# Finding the pressure at which CaO (rock salt) reaches a wanted change in volume per atom

Using Quantum ESPRESSO with PBEsol, we search for the pressure at which the change in volume per atom of CaO (rock salt) equals -12.36 %, allowing 0.40 %. Runs can be performed at 5, 10, 15 and 20 GPa, but not at any intermediate setting.

We start at 5 GPa, which gives -3.87 %. The first run used an end setting of the range and gave a value that is too high, so only settings on one side remain. We therefore continue with 10 GPa, which gives -7.09 %. Fitting a straight line to the last two runs gives about 18.2 GPa. Running at 20 GPa, the nearest setting, yields -12.17 %. The result falls within the tolerance, and no further runs are needed.